**Finding a target band gap among crystals that contain magnesium**

Among 14 crystals that contain magnesium, which one comes to a band gap of 2.28 eV, within 0.20 eV? To find out, r2SCAN+rVV10 calculations are run in VASP 6.6.1, one crystal at a time. Structural relaxation was done first, with LDA, and the calculations here were run on the resulting structures. Below, the candidates are listed with their known mean atomic masses.

| candidate | structure | mean atomic mass (u) |
|---|---|---|
| MgGeN2 | Pna2_1 | 31.24 |
| Mg4Sb2Se | P4/mmm | 59.96 |
| Cs2MgSbI | Cc | 107.76 |
| ScAlMgO4 | R3m | 22.89 |
| MgO | zinc blende | 20.15 |
| Cs4Mg2SbAsI2 | Cm | 103.07 |
| MgPbS2 | R3m | 73.91 |
| Mg2AsBr | R3m | 50.86 |
| MgGa5P4 | R3m | 49.68 |
| MgMn2Se4 | spinel | 64.30 |
| MgZn4CdS6 | R3m | 49.22 |
| Mg2Sc2AlGaO8 | Pm | 25.94 |
| Mg4Bi2Se | P4/mmm | 84.88 |
| Cs2MgAsI | Ima2 | 98.39 |

To choose among the candidates, we use what earlier results show for crystals that contain magnesium: a higher mean atomic mass mostly comes with a smaller band gap.

The search begins with Mg4Sb2Se, whose band gap is 0.00 eV. Too low, so a lower mean atomic mass is wanted next. ScAlMgO4, with 22.89 u, gives 5.19 eV. Through the last two results a straight line suggests a mean atomic mass near 43.67 u. MgZn4CdS6, at 49.22 u, is the nearest of the remaining candidates and gives 2.31 eV. Since this lies within the tolerance, the search ends with this crystal.